### Finding the strain along [1-100] under uniaxial stress that gives Ga3InSe2S2 (P3m1) a chosen transverse strain

The aim here is to find the strain along [1-100] under uniaxial stress at which Ga3InSe2S2 (P3m1) has a transverse strain of 0.322 %, within 0.070 %. The transverse strain was calculated with PBE+D3(BJ) in the unnamed code. The setting can take only the values -3, -1.5, +1.5 and +3 %, and no other values were available for the calculations.

Starting at -3 %, we obtain 0.696 %. At this point the value is too high. It is known that a crystal that is stretched in one direction usually shrinks across it. Following this, we chose +1.5 %, which gives -0.340 %. The linear estimate based on the last two runs is about -1.4 %. At -1.5 %, the nearest setting available, the result is 0.346 %. With this, the target of 0.322 % is met within the tolerance, and the search is finished after three runs.

The following table gives the complete list of runs, kept in the order in which they were done.

```
strain (%)  transverse strain (%)
-3                          0.696
1.5                        -0.340
-1.5                        0.346
```